The question addressed here is which strain along [1-100] under uniaxial stress gives Al2Ga3Sb5 (R3m) a mean nearest-neighbour distance of 2.6291 Å, to within 0.0006 Å. Runs are carried out with LDA in CP2K 2026.2. The available runs are restricted to -1.5, 0, +1.5 and +3 %.

Run one is made at 0 % and gives 2.6272 Å. It is known that stretching a crystal usually moves its atoms apart. With the present value too low, the search therefore moves to +3 %, which returns 2.6332 Å. A straight line through the last two runs reaches the target at about +1.0 %. The nearest available setting is +1.5 %, which gives 2.6303 Å. The target of 2.6291 Å falls between the results for 0 % and +1.5 %, two neighbouring settings, and outside the tolerance of both. The search therefore closes with no setting found. The nearest result is 2.6303 Å, from +1.5 %, and a straight-line estimate places the target at about +0.9 %.

A summary of the runs, in the order in which they were undertaken, is given in the following table.

| strain (%) | mean nearest-neighbour distance (Å) |
|---|---|
| 0 | 2.6272 |
| 3 | 2.6332 |
| 1.5 | 2.6303 |